Calculations with PBE in GPAW 26.7.0, carried out for one candidate at a time, are used to find which of 10 crystals that contain aluminium has an effective electron mass of 0.32 mₑ within 0.03 mₑ.

Values of band gap for the candidates, obtained in earlier calculations, are collected in the table below.

| candidate | structure | band gap (eV) |
|---|---|---|
| Al4As3P | P-43m | 1.388 |
| Al2GaSbAs2 | Cm | 0.692 |
| ScAlSb2 | R3m | 0.858 |
| ScAl2GaS6 | R3 | 1.706 |
| Sc3AlO6 | R3 | 4.364 |
| LaAl2BiO6 | I-42m | 2.528 |
| AlInCu2Se4 | P-3m1 | 0.506 |
| ScAlIn2N4 | P2/m | 0.801 |
| YSc2AlIn2N6 | C2 | 1.606 |
| YScAl2O6 | P-3m1 | 3.853 |

In earlier work on crystals that contain aluminium, crystals with a larger band gap were mostly found to have a larger effective electron mass. The search uses this tendency to select candidates. The initial calculation, for YSc2AlIn2N6, yields 0.50 mₑ. Since the result is too high, Al4As3P is chosen next for its smaller band gap (1.388 eV). Its calculation yields 0.31 mₑ. This crystal thus meets the target of 0.32 mₑ within the tolerance and ends the search after two runs.